**What pressure gives NiHg4 (Im-3m) the maximum zone-centre phonon frequency without LO shift we are after**

You wanted to know what pressure brings the maximum zone-centre phonon frequency without LO shift of NiHg4 (Im-3m) to 215.5 cm⁻¹, give or take 2.0 cm⁻¹. I ran PET-OMat-S calculations in UPET to find out. Bear in mind that the only settings available for runs are 0, 1.5, 3, 4.5 and 6 GPa.

At 6 GPa, the starting point, the result was 236.2 cm⁻¹. The first run used a setting at one end of the range, and its result was too high. That leaves only the settings on one side, so I tried 4.5 GPa next, which gave 226.6 cm⁻¹.

Going by a straight line through the two most recent runs, the target should lie near 2.8 GPa. I used the nearest available setting, 3 GPa, which gave 216.3 cm⁻¹. That falls within the tolerance, so no further runs were needed.

I've listed every run below in the order it was carried out.

| pressure (GPa) | max. phonon at Γ, no LO shift (cm⁻¹) |
|---|---|
| 6 | 236.2 |
| 4.5 | 226.6 |
| 3 | 216.3 |